Exercise: tuning the lattice parameter a of LiSb3O8 (P2_1/c) through the pressure

The lattice parameter a of LiSb3O8 (P2_1/c) depends on the pressure. We look for the pressure at which it equals 5.568 Å, within 0.005 Å. All runs use PBEsol in VASP. The allowed settings are 0, 3, 6 and 9 GPa, and no others.

The first run is at 0 GPa. It gives 5.644 Å. We have a value that is too high. It is known that pressure usually shortens the lattice parameters. That points the search toward 3 GPa. With 3 GPa we obtain 5.612 Å. We draw a straight line through the last two results. It meets the target near 7.1 GPa. We run at 6 GPa, the closest setting, and get 5.583 Å. We are closer, but still short of the target. We push on to 9 GPa and get 5.557 Å. We cannot hit 5.568 Å with any available setting. The two neighbours 6 GPa and 9 GPa bracket it, but both fall outside the tolerance. The closer one is 9 GPa, which gives 5.557 Å. By linear interpolation, the target corresponds to about 7.7 GPa.

The next table summarizes the runs described so far. They are listed in the order in which they were carried out.

| pressure (GPa) | a (Å) |
|---|---|
| 0 | 5.644 |
| 3 | 5.612 |
| 6 | 5.583 |
| 9 | 5.557 |